Runs with PBEsol in GPAW were carried out on TaNbP2 (Pmm2) to find the thickness of a film with (110) faces that gives a surface energy of 2.468 J/m², within 0.006 J/m². Only the settings 3.5, 5.9, 8.2 and 10.5 Å are available for the runs.

A first run was made at 5.9 Å, giving 2.561 J/m². The result is too high. Since one run does not show which way to go, a second run was made at 8.2 Å, giving 2.575 J/m². Since the last step moved away from the target, a run on the other side, at 3.5 Å, was made and gave 2.467 J/m². A value of 2.467 J/m², obtained at 3.5 Å, meets the target of 2.468 J/m², so no further runs were needed after three runs.